**Matching a chosen band gap within a set of crystals that contain oxygen**

Which of these 9 crystals that contain oxygen reaches a band gap of 5.495 eV, to within 0.100 eV? To find out, we run BLYP calculations in the unnamed code, one crystal after another.

From earlier calculations, the mean nearest-neighbour distance of every candidate is already known:

| candidate | structure | mean nearest-neighbour distance (Å) |
|---|---|---|
| AlPO4 | I-4 | 1.58 |
| Sr2HfTiO6 | P4/mmm | 2.18 |
| Ca2ZrTiO6 | I4/m | 2.09 |
| LaAgO2 | P6_3/mmc | 2.18 |
| Ba2ZrTiO6 | Fm-3m | 2.22 |
| MgSiO3 | R-3 | 1.84 |
| Zn3CdO4 | Pm | 2.04 |
| ZrO2 | I4_1/amd | 2.10 |
| KTaO3 | cubic perovskite | 2.20 |

Among crystals that contain oxygen, a larger mean nearest-neighbour distance has mostly gone with a smaller band gap in earlier results, and the search uses this to choose candidates. We start with KTaO3, which gives 2.140 eV. We need to go up, so we try AlPO4, whose mean nearest-neighbour distance of 1.58 Å is smaller. The calculation gives 5.561 eV. This crystal meets the target within the tolerance. The search took two runs in total.